Screening crystals that contain silicon for a chosen formation energy

The task: find which of 8 crystals that contain silicon reaches a formation energy of -0.5629 eV/atom, within 0.0300 eV/atom, calculating one candidate at a time with LDA in SIESTA 5.4.2. The table lists the volume per atom of each candidate from earlier calculations.

```
candidate          volume per atom (Å³)
Sr2SiGeO6 (Fm-3m)                  10.2
LiCo2Si (Heusler)                   9.6
Co3Mo3SiGe2 (P-6)                  12.7
CoNiPt2Si4 (Pm)                    13.0
MnSi (NiAs type)                   11.0
TiTaWSi6 (P2)                      13.5
Si6GeSn (R3m)                      21.7
Si2Ge9C5 (Pm)                      16.4
```

The choice is guided by earlier results for crystals that contain silicon: where the volume per atom is larger, the formation energy is mostly higher as well.

The search starts with CoNiPt2Si4: -0.6989 eV/atom. Too low. Moving to a larger volume per atom, the next candidate is TiTaWSi6 (13.5 Å³), which yields -0.5642 eV/atom. This is the crystal that was looked for, and the search ends.